Goal: find among 12 point defects in crystals that contain beryllium one with a substitution energy of 4.763 eV within 0.200 eV. Candidates are calculated one after another using r2SCAN in the unnamed plane-wave code.

Known changes in volume per atom from earlier calculations, listed by candidate:

```
candidate   crystal structure                      defect  change in volume (%)
BeCdSn2As4              I-42m  Li-doped, cell of 40 atoms                  1.27
BeAg2SiS4                 I-4  In-doped, cell of 40 atoms                  2.10
BeCdGe2As4                I-4  Al-doped, cell of 40 atoms                 -0.20
BeCdSn2P4                 I-4  In-doped, cell of 32 atoms                 -0.15
BeCd5Se3S3               P3m1   P-doped, cell of 48 atoms                 -0.02
Na2Be2O3               P2_1/c  Hg-doped, cell of 28 atoms                  3.74
BeAg2SnS4                 I-4   V-doped, cell of 32 atoms                 -2.05
BeSnAs2                 I-42d  Ge-doped, cell of 32 atoms                 -1.35
BeTe              zinc blende   S-doped, cell of 54 atoms                 -1.47
ZnBeTe2                 I-42d   B-doped, cell of 32 atoms                 -1.89
MgBe3O4                 I-42m  Cu-doped, cell of 64 atoms                 -0.09
BeSiN2                 Pna2_1  In-doped, cell of 32 atoms                  4.06
```

Guide for this search: among point defects in crystals that contain beryllium, those with a larger change in volume per atom mostly have a higher substitution energy. This comes from earlier results.

Starting candidate: In-doped BeCdSn2P4, with 0.272 eV. The result is below the target. Hg-doped Na2Be2O3 has a larger change in volume per atom (3.74 %) and is tried next. It gives 4.727 eV. This crystal fits. The search is complete after two runs.